Goal: find, among 16 crystals that contain tantalum, a crystal whose mean nearest-neighbour distance is 2.18 Å within 0.03 Å. Calculations use PET-OMat-S in UPET, one candidate at a time.

For guidance, the table gives the known mean atomic mass of every candidate.

| candidate | structure | mean atomic mass (u) |
|---|---|---|
| TaIr3O8 | Cmmm | 73.8 |
| TaNb3Si4C8 | I-4m2 | 41.8 |
| Hf2TiTaO8 | Pmmm | 59.5 |
| TaNbPtRu5 | Pmm2 | 121.8 |
| Ta3SiGe4 | P-43m | 107.7 |
| Zr3Ta3In4 | Amm2 | 127.6 |
| TaRu3 | P6_3/mmc | 121.0 |
| TaAlAgRu | I-4m2 | 104.2 |
| TaRuN2 | P-3m1 | 77.5 |
| TaCrSe4 | Cmmm | 91.5 |
| TaAl5 | P6_322 | 52.6 |
| TaNbCN | R3m | 75.0 |
| TaNbO5 | Pmn2_1 | 50.6 |
| ZrTaC2 | P3m1 | 74.0 |
| Ta3Nb3Sn2 | Pmm2 | 132.4 |
| TaGe | P6_3/mmc | 126.8 |

For crystals that contain tantalum, past results show a higher mean atomic mass usually together with a larger mean nearest-neighbour distance. Candidates are picked accordingly.

Hf2TiTaO8 is calculated first and gives 2.04 Å.

The result lies below the target, so the search moves to a higher mean atomic mass. TaIr3O8, at 73.8 u, gives 2.00 Å.

The result for TaIr3O8 moved away from the target, against the rule of thumb, so mean atomic mass is not all that counts. The search goes on. With the value too low, TaCrSe4 comes next for its higher mean atomic mass of 91.5 u, and it gives 2.51 Å.

The two most recent results, joined by a straight line, point to a mean atomic mass of roughly 80.0 u. TaRuN2, with 77.5 u, is the nearest remaining candidate, and its calculation gave 2.17 Å.

Close enough to 2.18 Å. This crystal is the one, found after four runs.